Question: at which share of Mo replaced by W does the volume per atom of Mo (bcc) reach 15.97 Å³, within 0.03 Å³? Answered by calculations with SevenNet-0 in SevenNet 0.13.0. The admissible settings are 0, 25, 50, 75 and 100 %, and no others.

Starting at 50 %: 16.07 Å³. The result exceeds the target. To find the direction, a second run is made at 0 %, giving 15.89 Å³.

Estimate (straight line, last two runs): 22 %. Available setting closest to it: 25 %, with 16.02 Å³. Search ended without a match. Adjacent settings 0 % and 25 % bracket 15.97 Å³, yet neither is within the tolerance. The nearer result is that of 25 %, 16.02 Å³. By linear interpolation, the target would be reached at about 15 %.